**The strain along [010] under uniaxial stress at which NiRu5Si3Ge3 (Imm2) attains a prescribed volume per atom**

For NiRu5Si3Ge3 (Imm2), the strain along [010] under uniaxial stress is to be found at which the volume per atom equals 12.952 Å³ within 0.004 Å³. To this end, a series of calculations is performed in VASP with r2SCAN. Runs were possible at 0, +0.8, +1.6 and +2.4 % only, and the discussion below is confined to these settings.

The first calculation, at 0 %, gives 12.899 Å³.
At +0.8 %, the calculation gives 12.926 Å³. This setting was selected because the preceding value was too low and because stretching a crystal usually gives it more volume.
The straight line defined by the last two results crosses the target at roughly +1.57 %. The run at +1.6 %, the nearest setting, gives 12.954 Å³.
The result agrees with the target of 12.952 Å³ to within the tolerance, so no further runs are required.